Target: a formation energy of −1.549 eV/atom, within 0.080 eV/atom. Candidates: 15 crystals that contain cadmium. Each is calculated in turn with r2SCAN in VASP.

Earlier calculations give the mean nearest-neighbour distance of each candidate:

```
candidate,structure,mean nearest-neighbour distance (Å)
Cd4TeSeS2,I-4,2.60
Cd3Sb2,Pn-3m,2.93
Cd3HgAs8,C222,2.54
BaCdPF,P4/nmm,2.68
La2CdNiO6,R3,2.02
SrCd3O4,Pm-3m,2.42
Zn3Cd2HgS6,P1,2.39
CdTe,NiAs type,3.06
Cd4TeSeS2,I-4m2,2.73
MgAlIn3CdS8,R3m,2.50
CdHg4Te3Se2,C2/m,2.90
InCdAsTe,R3m,2.69
GaInCdS4,Ama2,2.33
CdSnO3,C2/m,2.07
MgZn4CdTe6,Cm,2.67
```

For crystals that contain cadmium, mean nearest-neighbour distance and formation energy mostly rise together: a larger mean nearest-neighbour distance, a higher formation energy. This guides which candidate comes next.

Starting with Cd4TeSeS2 (I-4) gives a formation energy of −0.711 eV/atom.

This is too high. The next candidate is GaInCdS4, whose mean nearest-neighbour distance is smaller, at 2.33 Å. It gives −0.795 eV/atom.

The result is above the target. La2CdNiO6 has a smaller mean nearest-neighbour distance (2.02 Å) and is tried next. It gives −2.370 eV/atom.

By a straight line through the two latest results, the target lies near a mean nearest-neighbour distance of 2.18 Å. CdSnO3 is closest among the rest, at 2.07 Å, and gives −1.567 eV/atom.

That matches −1.549 eV/atom. Search done after four runs.